CoNi3SiGe (P3m1): adjusting pressure to reach a prescribed mean nearest-neighbour distance

At what pressure does CoNi3SiGe (P3m1) attain a mean nearest-neighbour distance of 2.3130 Å, to within 0.0010 Å? Calculations with r2SCAN in VASP 6.6.1 are used to answer this. Within this study, a crystal can be evaluated at 0, 3, 6 and 9 GPa only.

The first run, at 6 GPa, gives 2.3043 Å. So far the value is too low. It is known that pressure usually brings the atoms closer together. The search therefore moves to 3 GPa, and the result is 2.3134 Å.

With this result inside the tolerance, the search is complete after two runs. Interpolated between the runs, the setting that gives exactly 2.3130 Å lies near 3.13 GPa.